### Search among crystals of space group R3m for a target shear modulus

Which of 14 crystals of space group R3m has a shear modulus of 41 GPa, within 2 GPa? To answer this, we calculated the shear modulus of the candidates one at a time, with MACE-MPA-0 in MACE.

For each of the candidates, the mean nearest-neighbour distance is available from previous calculations, as shown below.

| candidate | mean nearest-neighbour distance (Å) |
|---|---|
| MgAlInO4 | 1.960 |
| Ga2In3As2P3 | 2.535 |
| EuTlSeS | 2.993 |
| VWC2 | 1.950 |
| NiAg2Ru | 2.634 |
| Zn3Hg2Se4S | 2.491 |
| Al3Ga2AsP4 | 2.385 |
| Mg3Cd2Se2S3 | 2.534 |
| NaSbTeSe | 3.010 |
| BaSrHf6O12 | 2.144 |
| Li4InAu2Sn | 2.818 |
| TaNb3CO3 | 2.220 |
| Al3Ga5As4P4 | 2.419 |
| AlGaBiSb | 2.713 |

Among crystals of space group R3m, a larger mean nearest-neighbour distance has generally gone together with a lower shear modulus in earlier results, so the search was steered accordingly. A first calculation, for Mg3Cd2Se2S3, yielded a shear modulus of 16 GPa. With the value below the target, we moved to MgAlInO4, whose mean nearest-neighbour distance of 1.960 Å is smaller, and found 67 GPa. Drawing a straight line through the two most recent results points to a mean nearest-neighbour distance of roughly 2.253 Å. Among the candidates left, TaNb3CO3 lies closest, at 2.220 Å, and its calculation returned 74 GPa. Contrary to the trend we had relied on, TaNb3CO3 moved the result away from the target, which tells us that more than the mean nearest-neighbour distance is at work. We went on with the search. Since the value lay above the target, the next candidate was Al3Ga5As4P4, which has a larger mean nearest-neighbour distance of 2.419 Å, and its calculation returned 40 GPa. That matches the target of 41 GPa, and the search was complete.